### Screening crystals that contain germanium by minimum direct gap

Goal: a minimum direct gap of 3.30 eV, within 0.10 eV, among 13 crystals that contain germanium. Method: PBE in GPAW 26.7.0, applied to one candidate after another.

Previous calculations already give one property for each candidate. That property is the volume per atom. The table shows it.

```
candidate  structure  volume per atom (Å³)
Mg2SiGeN4        I-4                  11.5
Zr2HfGeO8      P-4m2                  11.2
Ge5SnN8          I-4                  12.3
ZrHfGe2O8      I-4m2                  12.1
HfGeTe4       Cmc2_1                  31.5
HfGe3F10        Pmmm                  12.5
NaGe        I4_1/acd                  33.2
Mg2ZrGeO6         R3                  10.9
Si5Ge6Sn          Pm                  23.2
Si2GeC3        I-4m2                  11.1
CaGeO3          Pnma                  10.8
SiGe2          I-4m2                  22.7
CsNaGeF6       F-43m                  17.9
```

Earlier results on crystals that contain germanium help here. Where the volume per atom is larger, the minimum direct gap is mostly smaller. The next candidate is chosen on this basis.

We calculate HfGe3F10 first. Its minimum direct gap is 3.07 eV.

The last result is too low. So the next candidate has a smaller volume per atom: Mg2SiGeN4, at 11.5 Å³. It gives 3.35 eV.

The target was 3.30 eV. This crystal meets it, so the search stops here.